This search looks for the biaxial strain in the (110) plane that gives TiRu (CsCl type) a strain normal to the plane of −0.655 %, to within 0.100 %. Each run is an r2SCAN calculation in the unnamed plane-wave code. Calculations are available only at -1.6, -0.8, +0.8 and +1.6 %.

A first calculation at −1.6 % yields 1.310 %.

The last result was too high. In general, a crystal that is stretched in a plane usually gets thinner across it. This led to +0.8 % as the next setting, with a result of −0.665 %. This is within the tolerance, and the search ended.